The task is to pick, from 14 crystals of space group R3m, the one whose minimum direct gap is 2.436 eV within 0.200 eV. We work through the candidates one by one, using GLLB-SC in GPAW. Before these calculations, the crystal structures had been relaxed with a different method, PBEsol.

For every candidate, the mean atomic mass is already known. The table lists it.

\begin{tabular}{lr}
\hline
candidate & mean atomic mass (u) \\
\hline
Cd2SeS & 84 \\
Na2Li2SeO & 26 \\
ZnPbSeS & 96 \\
NaCNO & 16 \\
SrPbNF & 82 \\
SrZrO3 & 45 \\
CaScTlN2 & 63 \\
SrTiO3 & 37 \\
ZnBeTeSe & 70 \\
Si3Ge & 39 \\
CuAgBr2 & 83 \\
GeSnTeS & 88 \\
ScAlO3 & 24 \\
SrHfO3 & 63 \\
\hline
\end{tabular}

When we look at earlier results for crystals of space group R3m, a higher mean atomic mass tends to go with a smaller minimum direct gap. That gives us a sensible way to choose.

1. The first candidate is GeSnTeS, and its minimum direct gap comes out as 0.372 eV.
2. We are below the target, so we go to CaScTlN2, whose mean atomic mass of 63 u is lower. This gives 3.559 eV.
3. From a linear estimate through the last two points, the target lay near a mean atomic mass of 72 u. The nearest candidate left was ZnBeTeSe, with 70 u. Its result was 2.359 eV.

This crystal matches the target closely enough, and the search is complete.